This search goes through 15 crystals that contain selenium to find one with a band gap of 2.7 eV, within 0.1 eV. The band gap is calculated for one candidate at a time, using HSE12 in VASP 6.6.1. We relaxed the structures with r2SCAN first and then ran the calculations on them. The table below gives the mean atomic mass of each candidate, which is known beforehand.

\begin{tabular}{lrr}
\hline
candidate & structure & mean atomic mass (u) \\
\hline
ZrZnCu2Se4 & I-42m & 74.9 \\
CuBSe2 & I-42d & 58.1 \\
ZrHf3Se8 & P2/m & 104.9 \\
AlCd2AgSe4 & I-42m & 84.4 \\
Al2TeSeS & Cc & 58.5 \\
MoSe2 & rutile & 84.6 \\
Cu2HgSnSe4 & I-42m & 95.3 \\
RhPSe & P2\_13 & 71.0 \\
Al2CuAsSe2 & I-4m2 & 58.4 \\
HgSe & rock salt & 139.8 \\
MgAu2SiSe3S & Cm & 89.4 \\
AlGaTeSeS & Cc & 67.1 \\
AlCd2AgSe4 & Pmm2 & 84.4 \\
AlGa3Te2Se2S2 & P1 & 71.3 \\
In4CdP4Se & R3m & 77.5 \\
\hline
\end{tabular}

To choose among the candidates, we lean on earlier results for crystals that contain selenium. In those, a higher mean atomic mass mostly came with a smaller band gap.

We start with In4CdP4Se, which gives 1.5 eV. Since that falls short, we go for a lower mean atomic mass. CuBSe2, with a mean atomic mass of 58.1 u, gives 2.7 eV. The result falls inside the tolerance, so this crystal is the one we were after.